**Finding the strain along a shortest lattice vector under uniaxial stress at which GaSe (single layer) reaches a target minimum direct gap**

To find the strain along a shortest lattice vector under uniaxial stress that brings the minimum direct gap of GaSe (single layer) to 2.685 eV (tolerance 0.010 eV), we ran a series of r2SCAN calculations in GPAW 26.7.0. Only the settings -1, -0.5, 0, +0.5 and +1 % are accessible in the present set of runs.

The first run, at 0 %, gives 2.583 eV. The value falls short of the target, and with a single run the direction is unknown. At −1 %, a second calculation gives 2.679 eV. This lies within the tolerance, and the search for 2.685 eV ended after two runs.